# Adjusting strain along [100] under uniaxial stress to reach a target mean nearest-neighbour distance in FeB (Pnma)

This section finds the strain along [100] under uniaxial stress at which the mean nearest-neighbour distance of FeB (Pnma) comes to 1.9653 Å, within 0.0005 Å, using calculations with PBEsol in VASP 6.6.1. Calculations are available only at -4.5, -3, -1.5 and 0 %.

The calculation at 0 %, the first in the series, gives 1.9551 Å. The search began at the end of the range of settings, where the result came out too low. This leaves settings on one side only. With -3 % the calculation gives 1.9580 Å. The last step helped but fell short, so -4.5 %, further on, comes next. It yields 1.9654 Å. This meets the target of 1.9653 Å within the tolerance, which ends the search. An interpolation between runs places exactly 1.9653 Å at about -4.48 %.

Each of the runs described so far appears in the table below, in the order in which it was carried out.

| strain (%) | mean nearest-neighbour distance (Å) |
|---|---|
| 0 | 1.9551 |
| -3 | 1.9580 |
| -4.5 | 1.9654 |